The aim of this part is to find the thickness of a film with (0001) faces at which the electron affinity of In2O3 (R-3c) reaches 5.153 eV, to within 0.020 eV, using PBEsol calculations in VASP 6.6.1. Only the settings 4.8, 9.7, 14.5 and 19.3 Å were available for the runs.

I started with a run at 4.8 Å, which gives 4.392 eV.

A value below the target was obtained in the first run, which used a setting at one end of the range. The search is therefore continued on the one remaining side, with 9.7 Å. The result is 5.108 eV.

Since the last change moved the value the right way but not far enough, I went further to 19.3 Å, where the result is 5.258 eV.

As the target is somewhere between the results at 9.7 Å and 19.3 Å, a run at 14.5 Å, between the two, was made next, and the result is 5.157 eV.

Since this result lies within the tolerance, the search was complete after four runs.